The question was at which pressure the volume per atom of Si3Ge4Sn2C (R3m) comes to 20.49 Å³, within 0.08 Å³. We answered it with PET-OMAD-S calculations in UPET 0.3.1. The calculations are limited to 0, 2, 4 and 6 GPa.

The starting point was 2 GPa, which gave 20.95 Å³. So far the result is too high. It is known that pressure lowers the volume per atom. The search therefore moves to 6 GPa. There the value is 19.99 Å³.

Drawing a straight line through the last two results gives about 3.9 GPa for the target. The closest setting available, 4 GPa, gave 20.44 Å³. This lies within the tolerance of the target value. No further runs are needed.